The mean nearest-neighbour distance of In3BP4 (P-43m) should reach 2.2175 Å, within 0.0009 Å. The pressure needed for this is found from PET-MAD-S 1.6 calculations in UPET. Calculations are available only at the following settings: 0, 0.5, 1, 1.5 and 2 GPa.

The first run, at 0 GPa, gives 2.2360 Å. The value so far is too high. Since pressure usually brings the atoms closer together, the next run uses 1 GPa, which gives 2.2268 Å.

A linear estimate from the last two runs points to about 2.01 GPa. The closest setting available is 2 GPa, which gives 2.2181 Å. With this value inside the tolerance, the search is complete after three runs.